This section searches 13 crystals of two elements for a shear modulus of 33 GPa, with a tolerance of 4 GPa. Each candidate is calculated in turn with rev-vdW-DF2 using VASP. Earlier calculations give the volume per atom of each candidate, listed in the following table.

| candidate | volume per atom (Å³) |
|---|---|
| GaTe (P-6m2) | 30.657 |
| BP (wurtzite) | 11.688 |
| ZrSe2 (CdI2 type) | 25.129 |
| SnS (Pnma) | 24.646 |
| PbS (rock salt) | 26.515 |
| TlI (rock salt) | 42.583 |
| RuSi (CsCl type) | 12.564 |
| SO2 (Aea2) | 17.269 |
| WS2 (R3m) | 17.912 |
| TiTe2 (CdI2 type) | 26.486 |
| GeS (Pnma) | 20.812 |
| AsN (Cmc2_1) | 14.860 |
| AsP (R3m) | 19.288 |

For crystals of two elements, earlier results indicate that the volume per atom and the shear modulus mostly move in opposite directions: a larger volume per atom tends to accompany a smaller value of shear modulus. The choice of candidates follows this. The search starts with BP, whose shear modulus comes out as 163 GPa. Because the result is too high, GaTe is calculated next. Its volume per atom of 30.657 Å³ is larger, and it yields 15 GPa. A straight line through the previous two results reaches the target at a volume per atom of about 28.350 Å³. Calculating PbS, the closest remaining candidate at 26.515 Å³, gives 32 GPa. With this result the search for a crystal matching 33 GPa is complete.